## A target volume per atom among crystals of space group Pm that contain phosphorus

This search looks for a crystal with a volume per atom of 24.00 Å³, within 0.30 Å³, among 12 crystals of space group Pm that contain phosphorus. The volume per atom is calculated with PET-OMat-S+D3(BJ) in UPET, one candidate at a time. The search uses the known mean atomic mass of each candidate, given below.

```
candidate	mean atomic mass (u)
Al7GaP4N4	27.41
AlIn3SbAsP2	78.76
Al3InAs2P2	50.94
Al4GaIn3As2P6	53.61
Ga4SbAsP2	67.19
Ga2In2Sb2AsP	89.81
In4Sb2AsP	101.09
Al2Ga2Sb2AsP	67.85
Ga2B2Sb2AsP	63.81
As3PSe6	72.96
Al2GaInP4	45.30
In8As5P3	86.63
```

Among crystals of space group Pm that contain phosphorus, a higher mean atomic mass mostly goes with a larger volume per atom. The search uses this to choose the next candidate.

Candidate one is Ga2B2Sb2AsP. It yields 19.71 Å³.

The value falls short of the target. A crystal with a higher mean atomic mass is chosen next: In8As5P3, at 86.63 u. It gives 27.42 Å³.

The linear estimate through the last two points is a mean atomic mass of about 76.51 u. No remaining candidate matches it exactly. AlIn3SbAsP2 is nearest, at 78.76 u, and gives 26.99 Å³.

Since the value is too high, the next crystal needs a lower mean atomic mass. Ga4SbAsP2 has a mean atomic mass of 67.19 u. Its calculated value is 22.94 Å³.

The last two results define a straight line in mean atomic mass. This line meets the target near 70.22 u. Al2Ga2Sb2AsP is nearest to that, at 67.85 u, and gives 25.12 Å³.

The search ends without a match. The results so far and the search rule place the wanted mean atomic mass between 67.19 u and 67.85 u. None of the untried candidates has a value in that range. The closest result was for Ga4SbAsP2, with 22.94 Å³.